## Progress report: strain along [010] under uniaxial stress and the volume per atom of HgSnTeSe (Pmm2)

The question for HgSnTeSe (Pmm2) is at which strain along [010] under uniaxial stress its volume per atom reaches 29.487 Å³, within 0.020 Å³. I am answering it with r2SCAN calculations in VASP. I have set up calculations at 0, +1.5, +3 and +4.5 % only. Settings between these values are not possible.

At 0 % I get 29.156 Å³.

The value so far was too low. Since stretching a crystal usually gives it more volume, I moved to +1.5 %, on the side this points to, and obtained 29.255 Å³.

Fitting a line to the last two runs puts the target at about +5.0 %, so I went to +4.5 % as the nearest setting. It gives 29.484 Å³.

With that, the target of 29.487 Å³ is met within the tolerance, after three runs in total.